Selecting a crystal by effective electron mass from among crystals that contain cadmium

Which of the 12 crystals that contain cadmium has an effective electron mass of 0.50 mₑ, to within 0.02 mₑ? The effective electron mass is calculated for one candidate at a time with PBEsol in Quantum ESPRESSO.

Values of band gap from earlier calculations are available for all candidates:

```
candidate,structure,band gap (eV)
Cd3Se2S,I-4m2,0.6
MgZn3CdTe5,R3m,0.9
Mg2Cd2SeS3,P3m1,1.2
Li2CdGeS4,Pmn2_1,2.3
BaCdF4,P4/mmm,3.8
ScAlCdO4,R3m,1.7
ZnIn4CdS8,F-43m,1.1
MgZn2CdSi2O8,C2,2.6
Cd5Te4Se,R3m,0.3
CdPbS2,P3m1,1.1
ZnCdSi2O6,Cm,1.4
CdP2,Pna2_1,1.4
```

Among crystals that contain cadmium, a larger band gap has mostly gone with a larger effective electron mass in earlier results. The search uses this to decide which candidate to try.

We begin with CdPbS2, which gives 0.39 mₑ.

The last result is short of the target, so the search moves to ZnCdSi2O6, which has a larger band gap (1.4 eV). It returns 0.31 mₑ.

The rule of thumb fails for ZnCdSi2O6, whose result lies further from the target. The band gap alone does not decide the outcome, and the search carries on. As the value falls short of the target, a crystal with a larger band gap is chosen next. This is MgZn2CdSi2O8, at 2.6 eV, and the result is 0.34 mₑ.

The result lies below the target. We therefore move to a larger band gap and try BaCdF4 (3.8 eV), which gives 0.49 mₑ.

The value is close enough to 0.50 mₑ, so this is the crystal required.